## Adjustment of pressure for a prescribed Fermi velocity of AlNi (CsCl type)

At which pressure does the Fermi velocity of AlNi (CsCl type) reach 7.80 ×10⁵ m/s, within 0.01 ×10⁵ m/s? This is determined by calculations with r2SCAN in VASP. No settings other than 0, 4, 8 and 12 GPa were considered in the calculations.

The first run, at 0 GPa, gives 7.63 ×10⁵ m/s.

The extreme setting used first gave too low a value. Consequently, only the settings on one side were left to be tried, and the run with 8 GPa followed, yielding 7.80 ×10⁵ m/s.

The deviation from the target is within the tolerance. The search was therefore closed.